The density of SnC (P6_3mc) should come to 6.70 g/cm³ (tolerance 0.01 g/cm³). The strain along [0001] under uniaxial stress is varied, and each setting is calculated with PET-OMat-S in UPET. Calculations are limited to -1.6, -0.8, 0, +0.8 and +1.6 %.

Run 1, at 0 %, yields 6.62 g/cm³. Current value too low. As stretching a crystal usually lowers its density, −0.8 % is the setting to try now. It gives 6.66 g/cm³. Drawing a straight line through the two latest results points to roughly −1.60 %. At −1.6 %, the nearest setting, the value is 6.69 g/cm³. Result accepted: −1.6 % gives 6.69 g/cm³, close enough to 6.70 g/cm³, after three runs.